## The density of states near the Fermi level across crystals of space group P4/mmm: finding a match to a target

Using r2SCAN in Quantum ESPRESSO, we calculate the density of states near the Fermi level of 13 crystals of space group P4/mmm one at a time until one comes to 0.88 states/eV per atom, within 0.05 states/eV per atom. The crystal structures had been relaxed beforehand with a different method, PBEsol.

For each candidate the mean atomic mass is known in advance, as shown in the following table.

```
candidate  mean atomic mass (u)
Fe2NiPt                   91.37
AlNi6Cu                   55.34
Co2NiIr                   92.19
CsTiICl2                  75.72
Fe6NiPt                   73.61
TaNbCo6                   78.43
TaCo6W                    89.80
AgMo3                     98.93
Fe5Co4Pd                  62.14
Mn3NiP                    50.90
NiPtRu2                  113.98
PdRh                     104.66
Y2PCl3                    52.52
```

Among crystals of space group P4/mmm, a higher mean atomic mass has mostly gone together with a higher density of states near the Fermi level in earlier results, and we use this to choose. The first candidate is Y2PCl3, with a density of states near the Fermi level of 0.17 states/eV per atom. Since this falls short, we choose a candidate with a higher mean atomic mass, namely TaCo6W (89.80 u). Its result is 0.85 states/eV per atom. For TaCo6W we obtain 0.85 states/eV per atom, close enough to 0.88 states/eV per atom, and the search ends after two runs.